### Setting the work function of TaPbSe2 (P-6m2) by adjusting the thickness of a film with (11-20) faces

The task is to find the thickness of a film with (11-20) faces at which TaPbSe2 (P-6m2) has a work function of 4.21 eV, to within 0.02 eV. The work function is calculated with r2SCAN+rVV10 in the unnamed code. The structures used here come from an earlier relaxation with PBEsol. Runs are possible at 3.4, 5.1, 6.8 and 8.5 Å and at no other setting.

A first run is made at 5.1 Å, and it gives 4.54 eV. The value is above the target. With only one run, the direction is not yet known, so we try 6.8 Å as well and obtain 4.36 eV. We are moving the right way but have not arrived yet, so we continue to 8.5 Å. The result is 4.20 eV. This meets the target of 4.21 eV within the tolerance, and the search ends.